### Matching a required elastic constant C11 within crystals of three elements

Which of 14 crystals of three elements has an elastic constant C11 of 292 GPa, within 20 GPa? Elastic constant C11 is calculated for one candidate at a time with MACE-MPA-0 in MACE.

The volume per atom of each candidate is known from earlier calculations:

| candidate | structure | volume per atom (Å³) |
|---|---|---|
| Nb3MoN4 | Pm-3m | 10.96 |
| LiTaO3 | R3c | 10.87 |
| Zn2TeS | R3m | 24.70 |
| W2MoO9 | P-3m1 | 14.35 |
| Mn3Zn4Re | P4/mmm | 13.87 |
| AlB2N3 | I-4m2 | 7.37 |
| Zn3Se2S | I-4m2 | 22.53 |
| BaPdSe3 | P6_3/mmc | 26.00 |
| ZnAgPt2 | P4/mmm | 15.66 |
| Fe2CoRh | Heusler | 12.74 |
| Ga5As4P | R3m | 23.05 |
| TaWC2 | P4/mmm | 10.80 |
| Ba4TeSe3 | Pm-3m | 38.96 |
| Sc2CdO4 | spinel | 13.30 |

Earlier results for crystals of three elements show that those with a larger volume per atom mostly have a lower elastic constant C11. This guides the choice of candidates.

Ga5As4P is calculated first. Result: 125 GPa.

The value is too low. ZnAgPt2, whose volume per atom is smaller at 15.66 Å³, is calculated next and gives 205 GPa.

Fitting a straight line to the last two points gives a volume per atom of about 7.62 Å³. AlB2N3, at 7.37 Å³, is the nearest match left. It yields 600 GPa.

Linear estimate from the last two results: volume per atom ≈ 13.83 Å³. Nearest remaining candidate: Mn3Zn4Re (13.87 Å³), result 105 GPa.

A straight line through the last two results puts the target at a volume per atom of about 11.41 Å³. Of the candidates left, Nb3MoN4 comes nearest, at 10.96 Å³, and it gives 581 GPa.

A straight line through the last two results puts the target at a volume per atom of about 12.73 Å³. Of the candidates left, Fe2CoRh comes nearest, at 12.74 Å³, and it gives 280 GPa.

Search complete: this crystal meets 292 GPa.